Searching crystals that contain lanthanum for a wanted Debye temperature

The aim here is to find, among 13 crystals that contain lanthanum, one with a Debye temperature of 660.29 K to within 10.00 K. Each candidate is calculated in turn using MACE-MPA-0+D3(BJ) in MACE 0.3.16.

Below we list the mean atomic mass, which is already available for all candidates.

```
candidate	structure	mean atomic mass (u)
LaLuSe3	Pnma	110.2
La2TiPbO6	R-3	62.9
La4C4S3O	Cm	59.7
KLaHf2O6	P4/mmm	63.1
LaLuTa2O8	C2	67.0
NaLaZr2O6	P4/mmm	44.0
La4SeSO12	C2	47.7
NaLaTe2	R-3m	104.3
LaYAl2O6	Imm2	37.8
LaYAl2O6	P-3m1	37.8
KLaHfSnO6	P4/mmm	57.1
LiLaSn2O6	Fm-3m	47.9
LaYS3	P3m1	64.8
```

Earlier results for crystals that contain lanthanum show that those with a higher mean atomic mass mostly have a lower Debye temperature, which helps guide the choice here. The first candidate is NaLaZr2O6, with a Debye temperature of 504.15 K. The last result is too low, which points to a crystal with a lower mean atomic mass. For LaYAl2O6 (Imm2), with 37.8 u, we get 658.72 K. That settles it: this is the crystal the search set out to find.